We sought, among 11 sheets that contain indium, a crystal with a band gap of 0.980 eV, within 0.050 eV. The band gap was calculated for one candidate at a time with PBE+D3(BJ) in GPAW. The mean nearest-neighbour distance of each candidate, as known from earlier calculations, is listed in the table below.

| candidate | form | mean nearest-neighbour distance (Å) |
|---|---|---|
| In2SeS | parallel, S over Se | 2.593 |
| GaInTeSe | turned 180°, Te over a hollow | 2.643 |
| GaInSeS | turned 180°, S over Ga | 2.508 |
| In2TeSe | parallel, Se over a hollow | 2.747 |
| InSb3Te5Se | single layer | 2.943 |
| In2Se2S | 2 layers | 2.589 |
| InP | single layer | 2.676 |
| Ga5InSe4S2 | single layer | 2.433 |
| TaInSe2S2 | single layer | 2.518 |
| InBiPBr | turned 180°, Bi over In | 2.837 |
| GaIn5Se5S | 2 layers | 2.580 |

For sheets that contain indium, earlier calculations indicate that the band gap is mostly smaller where the mean nearest-neighbour distance is larger. This relation informed the order in which candidates were examined. The first calculation, for In2SeS, yields a band gap of 1.323 eV. Since the result is too high, a candidate with a larger mean nearest-neighbour distance was selected, namely InP (2.676 Å), which gives 0.000 eV. Since the result is too low, a candidate with a smaller mean nearest-neighbour distance was selected, namely GaInTeSe (2.643 Å), which gives 1.006 eV. This is the crystal sought, identified after three runs.